# Screening films with (001) faces for a target ionisation energy

Which of 12 films with (001) faces has an ionisation energy of 5.457 eV, to within 0.100 eV? The ionisation energy is calculated with PBEsol in GPAW 26.7.0, one candidate at a time. Before these calculations were made, each structure was relaxed using PBE.

For each candidate the band gap has been calculated before, and the values are listed in the table.

| candidate | crystal structure | film | band gap (eV) |
|---|---|---|---|
| TaNO(001) | P2_1/c | 10.3 Å | 1.80 |
| Rb2KI3(001) | – | 11 Å, Rb at the surface | 3.87 |
| MgC2(001) | I4/mmm | 5.6 Å | 3.28 |
| PbS(001) | rock salt | 12.1 Å | 1.24 |
| Sn(001) | diamond | 10.0 Å, H-capped | 0.40 |
| Hf2Ge3O10(001) | – | 7 Å, Hf at the surface | 1.33 |
| ZrGeSO3(001) | – | 11 Å, S at the surface | 0.98 |
| Ge3SeO5(001) | – | 11 Å, Se at the surface | 1.26 |
| LiInO2(001) | I4_1/amd | 9.5 Å | 0.93 |
| TlCl(001) | rock salt | 16.3 Å | 2.53 |
| ZrO2(001) | P2_1/c | 10.6 Å | 3.69 |
| SiGe6(001) | C2/m | 9.2 Å, H-capped | 0.70 |

Among films with (001) faces, a larger band gap has mostly gone with a higher ionisation energy in earlier results, and this guides which candidate to try.

The first candidate is Hf2Ge3O10(001), whose ionisation energy comes out at 3.890 eV. The target has not been reached, and so the next choice is MgC2(001), with a larger band gap (3.28 eV). This gives 6.878 eV. Drawing a straight line through the two most recent results, we expect the target near a band gap of 2.35 eV. The closest remaining candidate is TlCl(001), at 2.53 eV, which yields 5.497 eV. This is the crystal we were looking for, so the search ends here.